The aim is to find, among 12 crystals that contain aluminium, a crystal whose band gap is 2.83 eV, to within 0.10 eV. Candidates are calculated one after the other using PBE0@PBE in GPAW. Before these calculations, all structures had been relaxed with PBEsol.

Each candidate's mean atomic mass is already available, as listed here.

<table>
<tr><th>candidate</th><th>mean atomic mass (u)</th></tr>
<tr><td>TaAlO4 (I4_1md)</td><td>45</td></tr>
<tr><td>GaAl3N4 (P3m1)</td><td>26</td></tr>
<tr><td>AlInP2 (Pmn2_1)</td><td>51</td></tr>
<tr><td>AlNO4 (P3_221)</td><td>17</td></tr>
<tr><td>Al3AsP2 (P3m1)</td><td>36</td></tr>
<tr><td>AlGa3In2N6 (P3m1)</td><td>46</td></tr>
<tr><td>Al3In5AsP7 (Cm)</td><td>59</td></tr>
<tr><td>Al3Ga3In2N8 (Pm)</td><td>39</td></tr>
<tr><td>BaAlGeH (P3m1)</td><td>59</td></tr>
<tr><td>LaLuAl2O6 (Fm-3m)</td><td>46</td></tr>
<tr><td>AlGa7As5P3 (Cm)</td><td>61</td></tr>
<tr><td>AlGa5P6 (P3m1)</td><td>47</td></tr>
</table>

As a guide, earlier results show that crystals that contain aluminium with a higher mean atomic mass mostly have a smaller band gap.

1. A first calculation for BaAlGeH yields a band gap of 1.72 eV.
2. To bring the value up, a crystal with a lower mean atomic mass is needed. AlInP2, with a mean atomic mass of 51 u, gives 2.72 eV.
3. A linear estimate based on the last two results gives a mean atomic mass of about 50 u. Since AlGa5P6 is nearest among those left, at 47 u, it is calculated next and gives 2.80 eV.

This crystal is within the tolerance, and the search is complete.